Using r2SCAN0 in the unnamed plane-wave code, the biaxial strain in the (100) plane was adjusted from run to run to bring the mean nearest-neighbour distance of SnO2 (rutile) to 2.018 Å, within 0.001 Å. The available settings are limited to -3.6, -2.4, -1.2 and 0 %.

The search begins at 0 %, which yields 2.041 Å. The value so far is too high. Since stretching a crystal usually moves its atoms apart, the next run used -2.4 %, which gave 2.027 Å. The last two runs, joined by a straight line, point to about -3.9 %. Taking the nearest available setting, -3.6 %, gives 2.018 Å. The value is accepted, being within the tolerance, and the search ends.

All of the runs described above are given in the following table, in the order in which they were made.

| strain (%) | mean nearest-neighbour distance (Å) |
|---|---|
| 0 | 2.041 |
| -2.4 | 2.027 |
| -3.6 | 2.018 |